So we have 13 crystals with the rock-salt structure to pick from. Target elastic constant C12: 103 GPa, tolerance 8 GPa. Calculations are SevenNet-0 in SevenNet, one crystal at a time.

The table below shows the volume per atom for each candidate. We have these from earlier calculations.

```
candidate	volume per atom (Å³)
GeSe	23.2
GaN	9.8
HfN	11.7
VC	9.0
NbGe	17.7
SmS	22.8
SnS	25.0
NiS	13.3
CdO	13.7
BaSe	36.8
ScP	18.8
ZrC	13.2
ZrP	18.6
```

We look at earlier results for crystals with the rock-salt structure. Those with a larger volume per atom mostly show a lower elastic constant C12. So we choose with that in mind. We start with NbGe. Its elastic constant C12 comes out at 70 GPa. Below target. Next is CdO, whose volume per atom is smaller, at 13.7 Å³. We get 106 GPa. That matches 103 GPa. This is the one. It took two runs.